Which of these 11 crystals that contain tungsten reaches a maximum zone-centre phonon frequency without LO shift of 441 cm⁻¹, to within 20 cm⁻¹? Candidates were calculated one by one, LDA in SIESTA 5.4.2.

The table lists the candidates and their mean atomic mass, which is known in advance.

| candidate | structure | mean atomic mass (u) |
|---|---|---|
| WS2 | P6_3/mmc | 83 |
| FeW3 | Fm-3m | 152 |
| Ta3W | Fm-3m | 182 |
| WMoO6 | Pmm2 | 47 |
| NbW | Cmmm | 138 |
| WO2 | P4_2/mnm | 72 |
| WMoS4 | P-6m2 | 68 |
| WGe2 | I4/mmm | 110 |
| WS2 | P4_2/mnm | 83 |
| AuW | CsCl type | 190 |
| AlW3 | Pm-3n | 145 |

Previous results for crystals that contain tungsten say that a higher mean atomic mass mostly means a lower maximum zone-centre phonon frequency without LO shift, at least within this group. The search relies on that. The first run, for FeW3, gives 209 cm⁻¹. Below target, so the next candidate has a lower mean atomic mass: WGe2 at 110 u. It gives 279 cm⁻¹. Too low, so next a crystal with a lower mean atomic mass: WS2 (P6_3/mmc) (83 u), which gives 443 cm⁻¹. This crystal meets the target within the tolerance. Total: three runs.